We want to find, among 10 crystals of space group P-31m that contain carbon, a crystal with a formation energy of 0.58 eV/atom, allowing 0.06 eV/atom either way. The formation energy is calculated for one candidate after another with PBEsol in the unnamed code. The table below lists the volume per atom of each candidate, taken from earlier calculations.

\begin{tabular}{lr}
\hline
candidate & volume per atom (Å³) \\
\hline
Zr3C2N & 12.418 \\
V6CN2 & 10.321 \\
Ta2C & 13.588 \\
Mn2FeC6N6 & 12.900 \\
Nb6CN2 & 13.379 \\
Zr6C5N & 12.562 \\
Mn2FeAs6C6 & 19.471 \\
Mo2C & 12.227 \\
Ta6CN2 & 13.255 \\
Mn2FeP6C6 & 16.557 \\
\hline
\end{tabular}

When we look at earlier results for crystals of space group P-31m that contain carbon, a larger volume per atom tends to go with a higher formation energy. That gives us a sensible way to choose. To begin, we take Zr6C5N, which gives −0.94 eV/atom. To bring the value up toward the target, we try Mn2FeP6C6, with a larger volume per atom of 16.557 Å³. The result is 0.57 eV/atom. This is within the tolerance of the target, so this crystal is the one we were looking for.